# Pressure needed for a target mean nearest-neighbour distance in In2SeS (P3m1)

Task: find the pressure at which the mean nearest-neighbour distance of In2SeS (P3m1) reaches 2.5802 Å, within 0.0020 Å. Calculations with PBE+D3(BJ) in the unnamed plane-wave code. Runs are available only at 0, 1.5, 3 and 4.5 GPa.

Run 1, at 4.5 GPa: 2.5539 Å.

3 GPa was chosen next because pressure usually brings the atoms closer together and the value so far is too low. It gives 2.5667 Å.

From a linear fit to the last two runs, target near 1.4 GPa. Closest setting 1.5 GPa gives 2.5811 Å.

This is within the tolerance around the target of 2.5802 Å, so the search ends here after three runs.